Finding among crystals that contain magnesium a crystal with a target band gap

The target was a band gap of 0.6 eV, with a tolerance of 0.1 eV, and the candidates were 10 crystals that contain magnesium. Each run used PBEsol in GPAW 26.7.0 with local orbitals and covered a single candidate. Before these calculations, the crystal structures had been relaxed with r2SCAN.

For every candidate, the mean atomic mass had been known beforehand. The table below gave it.

| candidate | structure | mean atomic mass (u) |
|---|---|---|
| MgZnHgTe3 | Imm2 | 112.18 |
| Mg3ZnSeS3 | Pmm2 | 39.18 |
| LiMgPdSn | F-43m | 64.09 |
| MgZnHgS3 | P3m1 | 64.41 |
| MgS | P6_3mc | 28.18 |
| MgZnTe2 | P-4m2 | 86.22 |
| MgZn3Te4 | P-43m | 91.36 |
| MgZn3SeS3 | Pm | 49.45 |
| Li2MgSnSe4 | Pc | 59.10 |
| Li2MgSnSe3S | Pc | 53.23 |

Earlier data on crystals that contain magnesium showed a higher mean atomic mass mostly paired with a smaller band gap. The next candidate was chosen with this in mind. A first run was made for MgZn3Te4, giving 1.3 eV. Since the last result was too high, a candidate with a higher mean atomic mass was taken. For MgZnHgTe3 (112.18 u), 0.6 eV was obtained. At 0.6 eV, the result for MgZnHgTe3 met the target, and two runs had been needed in all.